# Matching a target bulk modulus within crystals with the bcc structure

Question: which of 8 crystals with the bcc structure reaches a bulk modulus of 100 GPa, within 9 GPa? I answer it one calculation at a time, with PBEsol in SIESTA 5.4.2.

Each candidate's volume per atom, taken from earlier calculations, is shown below.

| candidate | volume per atom (Å³) |
|---|---|
| Zr | 21.9 |
| Sb | 26.9 |
| Bi | 30.8 |
| Mn | 10.4 |
| Ta | 17.6 |
| Cr | 11.2 |
| W | 15.7 |
| Mo | 15.4 |

Among crystals with the bcc structure, a larger volume per atom has mostly gone with a lower bulk modulus in earlier results. This guides my choice. I start with Ta. Its bulk modulus comes out at 214 GPa. That is above the target. Next is Sb, with a larger volume per atom of 26.9 Å³. Result: 73 GPa. That is below the target. Next is Zr, with a smaller volume per atom of 21.9 Å³. Result: 97 GPa. This crystal meets the target. Done after three runs.